At which biaxial strain in the (001) plane does the volume per atom of Zr3HfC4 (P4/mmm) reach 12.407 Å³, within 0.020 Å³? I answer this question with PBEsol calculations in VASP. I can only run the calculation at the following settings: -1, -0.5, 0, +0.5 and +1 %.

My first run is at 0 %. The result is 12.608 Å³. My result is too high at this point. Since stretching a crystal usually gives it more volume, the next setting should be −0.5 %. It gives 12.509 Å³. Fitting a straight line through the two latest runs, I estimate −1.02 %. At −1 %, the closest setting available, the value is 12.410 Å³. This result lies within the tolerance of the target value, so no further run is needed.

The following table gives all of these runs in the order in which I made them.

```
strain (%),volume per atom (Å³)
0,12.608
-0.5,12.509
-1,12.410
```